# Finding the biaxial strain in the (010) plane that gives Si3GeO8 (P2/m) a target band gap

The question is at which biaxial strain in the (010) plane the band gap of Si3GeO8 (P2/m) reaches 4.850 eV, within 0.030 eV. I approached it with r2SCAN calculations in VASP. The crystal structures had been relaxed with PBEsol before these calculations. Calculations can only be run at the following settings: -2, -1, 0, +1 and +2 %.

At 0 %, the calculation gives 4.703 eV. Too low, but with only one run the direction is unknown. A run at +2 % gave 4.423 eV.

A straight line through the last two runs reaches the target at about -1.0 %. The nearest available setting is -1 %, which gave 4.865 eV. That is close enough to the target of 4.850 eV, and the search concludes after three runs.